This search concerns Si7Sn (R3m). We want its minimum direct gap to come to 0.85 eV, within 0.01 eV, by choosing the biaxial strain in the (0001) plane. Each setting is calculated with LAK in VASP 6.6.1. The structures used here come from an earlier relaxation with PBE. The runs are limited to -1, 0, +1 and +2 %.

We start at 0 %. The result is 0.93 eV. The result is above the target. We do not yet know the direction. A second run at +2 % gives 0.76 eV. A straight line through the last two runs reaches the target at about +0.9 %. The nearest available setting is +1 %. It gives 0.85 eV. The value lies within the tolerance. We stop after three runs.